### La2SnPbO6 (R-3): reaching a set band gap by adjusting biaxial strain in the (0001) plane

My target is a band gap of 1.99 eV for La2SnPbO6 (R-3), with a tolerance of 0.01 eV. I vary the biaxial strain in the (0001) plane and calculate each setting with LDA in CP2K 2026.2. My runs are restricted to -1, 0, +1 and +2 %.

At 0 % I get 2.07 eV. The value is too high so far. With only one point the direction is unknown, so next I calculated at −1 % and got 2.12 eV.

From a straight line through the two most recent points, the target should be near +1.6 %. Running at +2 %, the closest available setting, gives 1.99 eV. This meets the target within the tolerance, so I concluded the search after three runs.